Target: an ionisation energy of 5.848 eV ± 0.100 eV, among 14 films with (100) faces. Each ionisation energy is calculated individually with PBE0@PBE in GPAW. Before these calculations, all structures had been relaxed with PBE. Known values of band gap from earlier calculations are collected here for all candidates.

| candidate | crystal structure | film | band gap (eV) |
|---|---|---|---|
| BAsO4(100) | I-4 | 4.6 Å | 5.41 |
| BaBrCl(100) | P4/nmm | 12.3 Å | 6.72 |
| HfO2(100) | P4_2/nmc | 9.0 Å | 5.47 |
| GaIn2N3(100) | Cmc2_1 | 5.2 Å | 1.80 |
| YNbO4(100) | P2_1 | 5.2 Å | 5.28 |
| Na3PSe4(100) | P-42_1c | 11.1 Å | 3.17 |
| Ga3In2P5(100) | Imm2 | 8.0 Å | 2.71 |
| SiO2(100) | P4_12_12 | 7.6 Å | 8.28 |
| In5AsP4(100) | Imm2 | 8.5 Å | 2.29 |
| AlB2N3(100) | I-4m2 | 6.8 Å | 3.57 |
| Al2BN3(100) | Cmc2_1 | 8.9 Å | 4.60 |
| SnO2(100) | – | 7 Å, O at the surface | 3.55 |
| AlIn2As3(100) | I-4m2 | 6.4 Å | 1.64 |
| Al2Ga3As5(100) | Imm2 | 8.1 Å | 2.41 |

For films with (100) faces, earlier results link a larger band gap to a higher ionisation energy in most cases. This trend guides which candidate is tried next.

The first candidate is AlB2N3(100), with an ionisation energy of 6.846 eV. Above the target, so the search turns to a smaller band gap. In5AsP4(100), at 2.29 eV, yields 5.883 eV. This crystal matches the target of 5.848 eV, and the search ends after two runs.